SiGe15 (P3m1): the biaxial strain in the (0001) plane that gives a volume per atom of 22.112 Å³ within 0.050 Å³ is sought. Each run uses Tersoff in LAMMPS. We can compute at -1, 0, +1 and +2 %, and at no setting in between.

The starting run, at 0 %, yields 22.452 Å³.

As stretching a crystal usually gives it more volume, a value that is too high calls for a step toward -1 %. That run gives 22.092 Å³.

Close enough to the target of 22.112 Å³. Search finished.